Question: which of the 11 crystals of space group I-4 has a longitudinal speed of sound of 4.55 km/s, within 0.08 km/s? The longitudinal speed of sound is calculated with MACE-MPA-0 in MACE 0.3.16, one candidate at a time. The table gives the known mean atomic mass of each candidate.

| candidate | mean atomic mass (u) |
|---|---|
| Mg2SiGeAs4 | 56 |
| Zn4BeSe5 | 67 |
| Zn2InPN4 | 42 |
| ZnAlGaSe4 | 68 |
| GeSnS4 | 53 |
| HfZn4SiO8 | 43 |
| Cd4SiGeO8 | 48 |
| ZrHfTiGeO8 | 43 |
| LuV2BiO8 | 51 |
| AgSnBO4 | 43 |
| LiCdAgSiS4 | 48 |

Among crystals of space group I-4, a higher mean atomic mass has mostly gone with a lower longitudinal speed of sound in earlier results. The choice of candidate follows this trend.

Starting with ZrHfTiGeO8, the longitudinal speed of sound comes out as 6.03 km/s.

Too high, so a crystal with a higher mean atomic mass is next: Mg2SiGeAs4, with mean atomic mass 56 u. It gives 4.90 km/s.

Above the target, so the choice moves to a higher mean atomic mass. Zn4BeSe5 (67 u) gives 4.52 km/s.

This meets the target of 4.55 km/s, so the search ends with this crystal.